**A target density of states near the Fermi level among films that contain scandium**

Using PBEsol in the unnamed plane-wave code, the density of states near the Fermi level is calculated candidate by candidate until one of the 9 films that contain scandium comes within 0.1 states/eV per atom of 1.4 states/eV per atom.

Earlier calculations give the mean nearest-neighbour distance for every candidate, as listed here.

| candidate | crystal structure | film | mean nearest-neighbour distance (Å) |
|---|---|---|---|
| MgSc2Cu3Si3(10-10) | – | 11 Å, Mg at the surface | 2.5252 |
| YSc(001) | – | 10 Å, Sc at the surface | 3.2554 |
| Sc3RuC4(100) | Immm | 8.2 Å | 1.8460 |
| Sc3AuRu2(110) | P4/mmm | 9.2 Å | 2.6855 |
| Sc5GeTe4(110) | I4/m | 12.9 Å | 2.7360 |
| LuScSb(101) | – | 7 Å, Lu at the surface | 2.9489 |
| LaScSb(100) | I4/mmm | 4.5 Å | 3.0228 |
| Sc2Pt3Si2(010) | Pbam | 4.3 Å | 2.5121 |
| Sc2Sb(101) | P4/nmm | 7.3 Å | 2.8303 |

Earlier results for films that contain scandium show that those with a larger mean nearest-neighbour distance mostly have a higher density of states near the Fermi level. This guides the choice of candidates. The search begins with MgSc2Cu3Si3(10-10), which gives 0.5 states/eV per atom. Since the value is below the target, a candidate with a larger mean nearest-neighbour distance is chosen: LaScSb(100), at 3.0228 Å. Its result is 1.8 states/eV per atom. A linear estimate from the last two results gives a mean nearest-neighbour distance of about 2.8697 Å. With 2.8303 Å, Sc2Sb(101) is the closest of the remaining crystals, and it yields 1.3 states/eV per atom. That makes it the crystal sought, and the search stops after three runs.